For Mg3Al2O6 (R3m), we look for the pressure at which the minimum direct gap equals 3.64 eV within 0.02 eV. Each run uses PBEsol in VASP 6.6.1. The setting must come from the list 0, 4, 8 and 12 GPa, as these are the only values at which a run is possible.

The search opens with a run at 12 GPa. It yields 4.07 eV. An extreme setting starts the search, and its result exceeds the target. This leaves candidates on one side only. Among them, 4 GPa comes next and gives 3.79 eV. Drawing a straight line through the last two results, we expect the target at about -0.3 GPa. The nearest setting we can use is 0 GPa, which yields 3.64 eV. The result is close enough to the target of 3.64 eV, so no further run is needed.